Finding a crystal with a chosen ionisation energy among films with (010) faces

We want a crystal with an ionisation energy of 6.1 eV, give or take 0.1 eV, from a set of 10 films with (010) faces. Each candidate gets its own PBE calculation in GPAW. We have the mean nearest-neighbour distance for all candidates from earlier calculations. They are listed here.

| candidate | crystal structure | film | mean nearest-neighbour distance (Å) |
|---|---|---|---|
| Na2S(010) | Pnma | 10.8 Å | 2.720 |
| SnPbTeS(010) | Cm | 6.6 Å | 2.736 |
| Al4InAs2P3(010) | Cm | 6.0 Å | 2.401 |
| Al3AsP2(010) | Imm2 | 11.7 Å | 2.378 |
| Al4SbAsP2(010) | Cm | 6.1 Å | 2.414 |
| SrMgF4(010) | Cmc2_1 | 22.1 Å | 2.072 |
| AlAgTeSe(010) | Cc | 8.8 Å | 2.536 |
| Ti2SiTe6(010) | C2/m | 3.6 Å | 2.590 |
| CuBiTeSe(010) | Pmc2_1 | 8.7 Å | 2.535 |
| GaAlSb2(010) | Cm | 11.0 Å | 2.780 |

Among films with (010) faces, a larger mean nearest-neighbour distance has mostly gone with a lower ionisation energy in earlier results. That guides the choice here. First up is GaAlSb2(010), with an ionisation energy of 4.7 eV. That is below the target. A crystal with a smaller mean nearest-neighbour distance should help, so Al4SbAsP2(010) (2.414 Å) is next, giving 5.3 eV. That is too low, so next is a crystal with a smaller mean nearest-neighbour distance. This is SrMgF4(010), at 2.072 Å, and it gives 7.9 eV. By a linear estimate, the target needs a mean nearest-neighbour distance of about 2.309 Å. Among the remaining crystals, Al3AsP2(010) is closest at 2.378 Å. Its result is 5.5 eV. The search stops here without a match. Going by the results so far and the rule behind the search, the crystal we want should have a mean nearest-neighbour distance between 2.072 Å and 2.378 Å, but none of the untried candidates falls in that range. The closest result was for Al3AsP2(010), at 5.5 eV.